PtSe2 (CdI2 type): shear strain between [1-100] and [11-20] required for a target Fermi velocity

Runs with r2SCAN+D3(BJ) in GPAW are used to locate the shear strain between [1-100] and [11-20] at which the Fermi velocity of PtSe2 (CdI2 type) equals 3.55 ×10⁵ m/s, within 0.01 ×10⁵ m/s. The calculations can be done at 0, +1.8, +3.6 and +5.4 % and at no other settings.

The first calculation, at 0 %, yields 3.53 ×10⁵ m/s.

The starting setting was the end of the available range, and its value was too low. The search can move in one direction only. Next: +3.6 %, giving 3.62 ×10⁵ m/s.

The target lies between the results at 0 % and +3.6 %. Next run at +1.8 %, between them: 3.55 ×10⁵ m/s.

That meets the target 3.55 ×10⁵ m/s within tolerance. Search stopped after three runs.